The mean nearest-neighbour distance of AlHO2 (Pmn2_1) is to be brought to 1.3598 Å (tolerance 0.0020 Å) by varying the biaxial strain in the (001) plane. Each run uses MACE-MPA-0 in MACE 0.3.16. Only the following settings are open for runs: -1.5, 0, +1.5 and +3 %.

First run at 0 %: 1.3691 Å.

So far the value is too high. The next run uses -1.5 %, chosen because stretching a crystal usually moves its atoms apart. It gives 1.3594 Å.

That meets the target 1.3598 Å within tolerance. Search stopped after two runs.